## Substitution energy screening of germanium-doped crystals

Among 9 germanium-doped crystals, we look for one whose substitution energy equals 1.27 eV within 0.04 eV. VASP calculates the substitution energy at the PBEsol level for one candidate at a time.

We already know the change in volume per atom of each candidate from earlier calculations, listed here.

```
candidate,crystal structure,defect,change in volume (%)
ZrHfSi2,Amm2,"Ge-doped, cell of 24 atoms",0.49
AlPO4,I-4,"Ge-doped, cell of 30 atoms",4.76
Cu3AsS4,P-43m,"Ge-doped, cell of 32 atoms",-0.36
Si4SnC5,Cm,"Ge-doped, cell of 30 atoms",0.95
In6SbAs5,P3m1,"Ge-doped, cell of 36 atoms",-0.01
SrAl2Si2,P-3m1,"Ge-doped, cell of 30 atoms",-0.08
Ga4As3N,P-43m,"Ge-doped, cell of 32 atoms",0.14
Al2GaSb3,I-4m2,"Ge-doped, cell of 30 atoms",-1.52
Cd2SnO4,Pbam,"Ge-doped, cell of 28 atoms",-2.28
```

Among germanium-doped crystals, those with a larger change in volume per atom mostly have a higher substitution energy, according to earlier results. We use this to choose the next candidate.

The search begins with Ge-doped Cd2SnO4. Its substitution energy comes out at 0.17 eV.

The result falls short of the target. We move to a larger change in volume per atom and take Ge-doped Cu3AsS4 (−0.36 %), which yields −1.09 eV.

The value for Ge-doped Cu3AsS4 goes the wrong way despite its change in volume per atom. The rule of thumb has limits, and the search carries on. To raise the value, we pick a crystal with a larger change in volume per atom, Ge-doped Si4SnC5 at 0.95 %. It gives 1.26 eV.

That value meets the target, which identifies this crystal and ends the search.